We require a crystal, from 13 films that contain arsenic, whose ionisation energy is 5.490 eV (tolerance 0.030 eV). Each candidate is calculated in turn with GPAW at the rSCAN level. The crystal structures were relaxed beforehand with PBEsol.

The band gap of each candidate is known from earlier calculations and is listed below.

| candidate | crystal structure | film | band gap (eV) |
|---|---|---|---|
| AlGa3SbAs3(010) | Cm | 4.1 Å | 1.776 |
| CdSnAs2(11-20) | R-3m | 4.0 Å | 1.354 |
| In3Sb2As(010) | Imm2 | 13.5 Å | 0.640 |
| In2SbAs(11-20) | P3m1 | 8.9 Å | 1.251 |
| Al4AsP3(010) | Cm | 7.8 Å | 1.608 |
| ZnSnAs2(110) | I-42d | 6.2 Å | 0.147 |
| AlGa2AsP2(11-20) | P3m1 | 3.9 Å | 2.164 |
| GaAs(10-10) | wurtzite | 3.5 Å | 2.060 |
| BeGeAs2(11-20) | P3m1 | 9.5 Å | 0.607 |
| AlGa2As3(100) | Imm2 | 10.1 Å | 1.044 |
| CuAsS(010) | Pnma | 5.6 Å | 1.075 |
| Ga4Sb2AsP(010) | Cm | 8.3 Å | 1.052 |
| Al2GaAsP2(010) | Imm2 | 17.6 Å | 1.256 |

Past results for films that contain arsenic suggest that a larger band gap mostly means a higher ionisation energy, and this is used to guide the search.

First candidate: ZnSnAs2(110), giving an ionisation energy of 5.143 eV.

The value falls short of the target. We therefore moved to BeGeAs2(11-20), whose band gap is larger at 0.607 eV, and obtained 5.359 eV.

The last two results, joined by a straight line, point to a band gap of about 0.886 eV. AlGa2As3(100), with 1.044 eV, is the closest remaining candidate and gives 5.391 eV.

This is below the target, so a crystal with a larger band gap was chosen next: In2SbAs(11-20), whose band gap is 1.251 eV. It gives 5.175 eV.

The result for In2SbAs(11-20) does not follow the trend with band gap, so the band gap is clearly not all that counts. Next comes AlGa3SbAs3(010), chosen for its larger band gap of 1.776 eV because the last result was too low, and it yields 5.489 eV.

This crystal fits the target, and the search stops here.